The transverse strain of HfVMn (Imma) should come to -0.74 %, within 0.07 %. I searched for the strain along [001] under uniaxial stress that does this, using PBE in VASP. Keep in mind that the settings are limited to -2, -1, +1 and +2 %.

First I tried -2 %. The result was 0.76 %. The value so far is too high. We know that a crystal that is stretched in one direction usually shrinks across it. So I tried +1 % next. It gives -0.37 %. Drawing a straight line through the last two points gives about +2.0 %. The closest I could run was +2 %, which gave -0.72 %. This lies within the tolerance of the target. The search took three runs.